Searching crystals that contain iron for a given net spin moment per atom

The question is which of these 12 crystals that contain iron has a net spin moment per atom of 2.1 μB, within 0.1 μB. The net spin moment per atom is calculated with PBEsol in SIESTA 5.4.2, one candidate at a time. Earlier calculations already provide the density of states near the Fermi level of all candidates:

```
candidate  structure  DOS within 0.2 eV of the Fermi level (states/eV per atom)
BaFe2SnO6        R32                                                        0.4
Ba2MnFeO6     P4/mmm                                                        0.3
SrFeO2        P4/mmm                                                        0.5
AlFe2Mo      Heusler                                                        0.9
Fe2Co3Ni3      P-4m2                                                        0.8
FeCo2NiB2         Cm                                                        1.0
Fe6NiPt       P4/mmm                                                        0.9
BaYFeCuO5       P4mm                                                        0.2
FeCo            Cmme                                                        1.1
CrFeTe2        P-3m1                                                        0.6
La2AlFeO6     P4/mmm                                                        0.3
FeCo2Ni4        R-3m                                                        1.1
```

Among crystals that contain iron, a higher density of states near the Fermi level has mostly gone with a larger net spin moment per atom in earlier results, so the next candidate is chosen accordingly.

The search begins with SrFeO2, which gives 0.8 μB. Since the value falls short, a candidate with a higher density of states near the Fermi level comes next. That is FeCo (1.1 states/eV per atom), which gives 2.1 μB. The value is acceptably close to 2.1 μB, which makes this crystal the answer.